Using UPET 0.3.1 with PET-OMAD-S, we locate the share of Te replaced by S at which Cd4Te3Se (Amm2) reaches a density of 5.06 g/cm³ to within 0.04 g/cm³. The available settings are limited to 0, 33.3, 66.7 and 100 %.

The first run, at 33.3 %, gives 5.61 g/cm³. The value exceeds the target. To find the direction, we run a second calculation at 0 %, which gives 5.79 g/cm³. Since the previous step goes in the wrong direction, we try 100 % on the other side, which yields 5.08 g/cm³. The search therefore ends after three runs, since the result falls within the tolerance.